Search over biaxial strain in the (0001) plane for YAlN2 (P3m1). Target volume per atom: 13.896 Å³ within 0.020 Å³. Each run is a PET-OMAD-S calculation in UPET. The choice is limited to -2.4, -1.6, -0.8 and 0 %. Runs at other settings are not possible.

At -1.6 %, the first calculation gives 13.788 Å³. Current value: too low. Since stretching a crystal usually gives it more volume, the search moves toward -0.8 %. The run at -0.8 % gives 13.906 Å³. The value is within the tolerance. The target was 13.896 Å³. Runs made: two runs. An interpolated estimate for exactly 13.896 Å³: about -0.868 %.